We look among 11 crystals of two elements for one with a mean nearest-neighbour distance of 2.75 Å, within 0.04 Å. The mean nearest-neighbour distance is calculated with r2SCAN in VASP, one candidate after another.

As a guide, the following table lists the known mean atomic mass of each candidate.

```
candidate     structure  mean atomic mass (u)
Al2Pd      antifluorite                  53.5
FeSi2            P4/mmm                  37.3
ZrP2             P6/mmm                  51.1
Na9Ga4             Cmcm                  37.4
PrN           rock salt                  77.5
ScPt          CsCl type                 120.0
Si5C7                Cm                  18.7
Zr9Pd11            I4/m                  99.6
TiO2             P6_422                  26.6
PrB6              Pm-3m                  29.4
Hf5Ta             P-62m                 178.9
```

For crystals of two elements, earlier results indicate that the mean nearest-neighbour distance is mostly larger where the mean atomic mass is higher. The choice of candidates follows this trend. Starting with ZrP2, we obtain a mean nearest-neighbour distance of 2.54 Å. Since the value is too low, we choose Al2Pd, which has a higher mean atomic mass of 53.5 u. The calculation yields 2.55 Å. Too low. Following the rule of thumb, we move to a higher mean atomic mass and calculate PrN (77.5 u), which gives 2.53 Å. Contrary to the rule of thumb, PrN takes us further from the target. The mean atomic mass evidently does not decide the matter alone, and we continue. To raise the value, the next candidate is Zr9Pd11, with a higher mean atomic mass, namely 99.6 u. Its result is 2.77 Å. This is close enough to the target of 2.75 Å, so this is the crystal we set out to find.